### Finding the shear strain between [100] and [010] that gives ZrTi2Pb3O9 (Pm) a target mean nearest-neighbour distance

The question is which shear strain between [100] and [010] brings the mean nearest-neighbour distance of ZrTi2Pb3O9 (Pm) to 2.007 Å within 0.001 Å. I calculate this with r2SCAN in VASP. Runs were possible only at 0, +1.5, +3 and +4.5 %, so the answer is limited to these settings.

I start at 0 %, which gives 2.026 Å.
At the extreme setting used first, the computed value is too high. The remaining settings lie on a single side, and +3 % is taken next. It gives 2.011 Å.
Drawing a straight line through the last two results, I expect the target at about +3.8 %. At +4.5 %, the nearest setting, I get 2.007 Å.
It meets the target of 2.007 Å within the tolerance, so I made no further runs.

The following table gives every run from the steps above, listed in the order I ran them.

```
strain (%)	mean nearest-neighbour distance (Å)
0	2.026
3	2.011
4.5	2.007
```